**Target volume per atom of ZrTi3Si4 (Pm) and the corresponding biaxial strain in the (100) plane**

A volume per atom of 15.34 Å³, within 0.06 Å³, was sought for ZrTi3Si4 (Pm) by varying the biaxial strain in the (100) plane. All runs were performed with PET-MAD-S 1.6 in UPET. Only the values -2.4, -1.2, 0, +1.2 and +2.4 % can be sampled in the calculations.

At 0 %, the first calculation yielded 15.58 Å³. The result up to this point was too high. This, together with the fact that stretching a crystal usually gives it more volume, led to -1.2 % being calculated next, and 15.30 Å³ was obtained. As this falls within the tolerance, no further settings were examined.